This search covers 8 films with (010) faces. It seeks a surface energy of 0.513 J/m² (tolerance 0.090 J/m²) and calculates it with r2SCAN in VASP 6.6.1 for one candidate at a time. The table lists the mean nearest-neighbour distance of every candidate, taken from earlier calculations.

```
candidate       crystal structure    film  mean nearest-neighbour distance (Å)
CsGeBr2Cl(010)                 Cm   4.0 Å                               2.6416
Ca3Au(010)                   Pnma   4.9 Å                               2.9729
ZrWSi2(010)                Pmc2_1  10.0 Å                               2.4862
ZrHfO4(010)                  Pmmn   5.3 Å                               2.0626
BaCl2(010)                   Pnma   9.4 Å                               3.0425
AlB2N3(010)                    Cc   4.0 Å                               1.4706
TiPdSi2(010)               P2_1/m   3.5 Å                               2.4369
W3MoSi8(010)                 Cmmm  11.7 Å                               2.5436
```

The choice is guided by earlier results for films with (010) faces: where the mean nearest-neighbour distance is larger, the surface energy is mostly lower.

W3MoSi8(010) is run first and yields 2.616 J/m². Too high. Next comes Ca3Au(010), with a larger mean nearest-neighbour distance of 2.9729 Å, giving 0.534 J/m². That matches the target of 0.513 J/m², so this is the crystal sought. The search ends after two runs.